Which of 13 crystals that contain bismuth has a volume per atom of 19.61 Å³, within 1.00 Å³? The volume per atom is calculated with r2SCAN in GPAW 26.7.0, one candidate at a time. Each candidate is listed with its mean atomic mass, which is known beforehand.

| candidate | structure | mean atomic mass (u) |
|---|---|---|
| BiSb | rock salt | 165 |
| YPdBi | half-Heusler | 135 |
| Sr2AlBiO6 | Fm-3m | 51 |
| BaBi | P-6m2 | 173 |
| CuBi | rock salt | 136 |
| SnPbBiSbCl2O4 | Amm2 | 79 |
| SrPt2BiP | I4mm | 144 |
| Li6BiSb | P4/mmm | 47 |
| ScGeBiTe4 | I-4m2 | 120 |
| Ba4BiSb | P4/mmm | 147 |
| Ag2BiSb | P-6m2 | 137 |
| InBiSb | P6_3/mmc | 149 |
| Al3InBi3As | Cm | 112 |

The choice is guided by earlier results for crystals that contain bismuth, in which the volume per atom is mostly larger where the mean atomic mass is higher.

For Al3InBi3As, the first candidate, a volume per atom of 30.95 Å³ is calculated. Too high a value calls for a lower mean atomic mass, and SnPbBiSbCl2O4, with 79 u, is calculated next, yielding 19.18 Å³. The target, 19.61 Å³, is met by this crystal, which is therefore the one sought.